From 12 crystals of space group Cm, a crystal with a band gap of 3.50 eV, within 0.10 eV, was sought. Each candidate was calculated individually with RPBE+D3 in GPAW. Prior to these calculations, the structures were relaxed with PBE.

For all candidates, the mean atomic mass had been determined previously. The values are listed below.

| candidate | mean atomic mass (u) |
|---|---|
| SiGeN2O | 28.9 |
| Al3Ga3Sb2As4 | 69.4 |
| AlGa3Se6 | 71.0 |
| In2AsP | 83.9 |
| Al2AsP | 40.0 |
| Al6GaBN8 | 22.2 |
| AlGa3S6 | 42.9 |
| Al3GaInAs3P2 | 55.2 |
| MgZn5O6 | 37.3 |
| AlGa2In2Sb5 | 100.5 |
| Na3LiC2O6 | 16.3 |
| Al3Ga2As3P2 | 50.7 |

Among crystals of space group Cm, earlier results showed that the band gap was mostly smaller where the mean atomic mass was higher, and candidates were chosen accordingly.

A first calculation for AlGa3S6 yielded a band gap of 1.23 eV. The result was too low, so a crystal with a lower mean atomic mass was chosen next: Na3LiC2O6, with a mean atomic mass of 16.3 u. It gave 4.12 eV. Fitting a straight line to the last two points gave a mean atomic mass of roughly 22.0 u for the target. The candidate nearest to this, Al6GaBN8 (22.2 u), gave 3.72 eV. The straight line through the previous two results reached the target at a mean atomic mass of about 25.4 u. Among those left, SiGeN2O was nearest, at 28.9 u, and its result was 3.53 eV. This matched the target of 3.50 eV within the tolerance, so this crystal was the one being looked for.